Which of 15 crystals that contain zirconium has a formation energy of -0.54 eV/atom, within 0.07 eV/atom, is settled here by calculating the candidates one after another with SOGGA in VASP. Listed in the following table is the mean nearest-neighbour distance of each candidate, as obtained in earlier calculations.

\begin{tabular}{lrr}
\hline
candidate & structure & mean nearest-neighbour distance (Å) \\
\hline
ZrGe2 & Cmcm & 2.666 \\
ZrMo2CN2 & Imm2 & 2.132 \\
ZrNb2CN2 & Imm2 & 2.192 \\
ZrPt8 & I4/mmm & 2.769 \\
ZrPb2 & Cmcm & 3.068 \\
ZrV2CN2 & Imm2 & 2.050 \\
Zr4Ti4CdAg3 & I4mm & 2.822 \\
ZrSe & NiAs type & 2.717 \\
Ca3Zr2HfN6 & C2/m & 2.283 \\
ZrHf2CN2 & Imm2 & 2.250 \\
ZrSi & Cmcm & 2.571 \\
Zr4Ti4ZnAg3 & I4mm & 2.803 \\
ZrHfSiGeO8 & I-4m2 & 1.760 \\
ZrTaC2 & P-6 & 2.157 \\
ZrSn2 & Cmcm & 2.950 \\
\hline
\end{tabular}

As earlier results for crystals that contain zirconium show, those with a larger mean nearest-neighbour distance tend to have a higher formation energy, which serves as a guide in choosing candidates. With ZrSi as the first candidate, the result is -1.09 eV/atom. To bring the value up, the next candidate is Zr4Ti4CdAg3, whose mean nearest-neighbour distance is larger at 2.822 Å. The result is -0.07 eV/atom. According to a linear estimate from the last two results, the target lies at a mean nearest-neighbour distance of about 2.706 Å. Among those left, ZrSe is nearest (2.717 Å) and gives -1.43 eV/atom. Too low a result points to a larger mean nearest-neighbour distance, and Zr4Ti4ZnAg3, at 2.803 Å, is calculated next, yielding -0.08 eV/atom. From a straight line through the last two points, a mean nearest-neighbour distance of about 2.774 Å should meet the target. The nearest candidate left is ZrPt8, at 2.769 Å, giving -0.51 eV/atom. Since the result is close enough to the target of -0.54 eV/atom, this is the crystal sought, found after five runs.